### CrW3O12 (Cm): solving for the pressure at a wanted lattice parameter c

Question: at what pressure does the lattice parameter c of CrW3O12 (Cm) reach 3.7683 Å, within 0.0050 Å? I answered this with rev-vdW-DF2 calculations in CP2K 2026.2. The setting can only take the values 5, 10, 15 and 20 GPa.

At 10 GPa the result is 3.7973 Å.

The value so far is too high. Since pressure usually shortens the lattice parameters, the next setting to try is 15 GPa, which gives 3.7680 Å.

That is within the tolerance of the target, so the search stops here after two runs.

If exactly 3.7683 Å is wanted, interpolating the runs gives roughly 14.95 GPa.